### The share of Se replaced by Te at which ZnIn2Se4 (I-42m) reaches a given lattice parameter c

We look for the share of Se replaced by Te that brings the lattice parameter c of ZnIn2Se4 (I-42m) to 12.23 Å. A deviation of 0.04 Å is allowed. The method is PET-OMat-S, in UPET. The available settings are 0, 25, 50, 75 and 100 %, and no others.

The calculation at 100 % comes first. It gives 12.41 Å.

Run one used an end setting and came out too high. That leaves settings on one side only. Next is 50 %, which gives 11.93 Å.

A linear estimate from the last two runs gives about 81 %. The closest setting we can use is 75 %. The result is 12.21 Å.

This meets the target 12.23 Å. No further runs are needed.